Let's find a crystal among 8 crystals that contain sulfur whose minimum direct gap is 2.4 eV, within 0.1 eV. We run VASP with HSE06 on one candidate at a time. The table below gives the mean atomic mass of each candidate, which we know in advance.

```
candidate           mean atomic mass (u)
AlAgHg2S4 (I-42m)                     83
Zn3Cd2Se4S (R3m)                      77
Mg3ZnTeSe2S (Amm2)                    57
Ga2Au2TeS3 (C2)                       95
Zn5HgSe2S4 (P3m1)                     68
ZrSnS4 (P-4m2)                        56
BeS (P4_2/mnm)                        21
Ca2TeS (R-3m)                         60
```

Among crystals that contain sulfur, earlier results show that a higher mean atomic mass mostly comes with a smaller minimum direct gap. This guides which candidate we try next.

1. Our first choice is Ca2TeS, and we get 3.1 eV.
2. The result exceeds the target. The next choice, Zn3Cd2Se4S, has a higher mean atomic mass of 77 u and gives 1.8 eV.
3. The linear estimate from the last two results is a mean atomic mass of about 69 u. We take Zn5HgSe2S4 (68 u), the closest one left, and get 1.9 eV.

Here is where the search stops. The rule that guided us, together with everything computed so far, puts the mean atomic mass we need somewhere between 60 u and 68 u, and none of the remaining candidates lies in that range. The nearest result came from Zn5HgSe2S4, with 1.9 eV, compared with the target of 2.4 eV.